This section searches for the strain along [11-20] under uniaxial stress at which ZnGeO3 (R3c) has a transverse strain of 0.3 %, within 0.1 %. The runs use LDA in CP2K. The data set covers -2, -1, +1 and +2 % and no intermediate settings.

At +1 %, the starting run gives -0.3 %. It is known that a crystal that is stretched in one direction usually shrinks across it. With the current value too low, the next setting is -2 %, and it gives 0.6 %. A straight line through the last two runs reaches the target at about -1.0 %. The nearest available setting is -1 %, which gives 0.3 %. With the target of 0.3 % met within the tolerance, the search ends.